Using SevenNet-l3i5 in SevenNet, we went through 12 crystals that contain palladium one candidate at a time, looking for one with a mean nearest-neighbour distance of 2.69 Å, within 0.03 Å. Below, the candidates are listed together with their known mean atomic mass.

```
candidate             mean atomic mass (u)
PdPt5 (P-6m2)                       180.30
Fe3Pd (Cu3Au type)                   68.49
Ni2Cu3Pd4Sn3 (P3m1)                  90.82
NaScPd6O8 (Pm-3)                     52.15
NaDyPd6O8 (Pm-3)                     59.50
La9Pd5Pt (P1)                       131.82
GdPdRuSi2 (I-4m2)                    84.18
InNi2Au2Pd2Ge (P3m1)                113.95
CoPd2Rh (C2/m)                       93.67
Li2InPd (F-43m)                      58.78
CuAg2PdSn2 (Immm)                   103.85
FePd2Pt (Fmmm)                      115.94
```

Earlier work on crystals that contain palladium shows that their mean atomic mass and mean nearest-neighbour distance mostly rise together: a higher mean atomic mass tends to mean a larger mean nearest-neighbour distance. This informs our choice.

The first candidate is InNi2Au2Pd2Ge, with a mean nearest-neighbour distance of 2.61 Å.

Being below the target, this calls for a candidate with a higher mean atomic mass. La9Pd5Pt, at 131.82 u, gives 3.00 Å.

From a linear estimate based on the last two results, the target corresponds to a mean atomic mass near 117.62 u. The closest remaining candidate is FePd2Pt (115.94 u), which yields 2.69 Å.

That result lies within the tolerance, which makes this crystal the one sought. The search took three runs in total.